This section follows a search for the strain along [001] under uniaxial stress at which the mean nearest-neighbour distance of Nb2AsP (Cm) equals 2.530 Å within 0.001 Å, using PBEsol in GPAW. Runs exist for -2, -1, 0, +1 and +2 % and for no other settings, so the question has to be answered on this grid.

We start at 0 % and obtain 2.537 Å. Our current result is too high. We know from physics that stretching a crystal usually moves its atoms apart. This points to -2 % as the next setting, and the calculation gives 2.530 Å. This agrees with the target within the tolerance, which concludes the search.